Finding the pressure that gives MoN (NiAs type) a chosen density

Target: a density of 9.185 g/cm³ for MoN (NiAs type), within 0.010 g/cm³. The setting to vary is the pressure. All runs use PBE in VASP 6.6.1. Settings are fixed in advance. They are 0, 2.5, 5, 7.5 and 10 GPa, and runs are possible at these only.

The search starts at 2.5 GPa. The result is 9.123 g/cm³.

The value so far is too low. It is known that pressure raises the density. The next setting is therefore 7.5 GPa. It gives 9.248 g/cm³.

A linear estimate from the last two runs points to about 5.0 GPa. The closest setting that can be used is 5 GPa. The result there is 9.187 g/cm³.

The target is met. The search ends here, after three runs.